We want the strain along [0001] under uniaxial stress at which Er2Al3Cu (R-3m) has a transverse strain of -0.201 %, to within 0.030 %, and we find it with LDA calculations in VASP. Runs are possible at -1.6, -0.8, +0.8 and +1.6 %, and at no other settings.

A first calculation at -1.6 % yields 0.349 %. Physics gives a clear hint here, since a crystal that is stretched in one direction usually shrinks across it. As the value so far is too high, the next step is -0.8 %, which yields 0.194 %. Drawing a straight line through the last two results puts the target near +1.24 %. We take +1.6 %, the closest setting on offer, and get -0.312 %. A straight line through the last two runs reaches the target at about +1.07 %. The nearest available setting is +0.8 %, which gives -0.217 %. With this result inside the tolerance, the search is complete after four runs.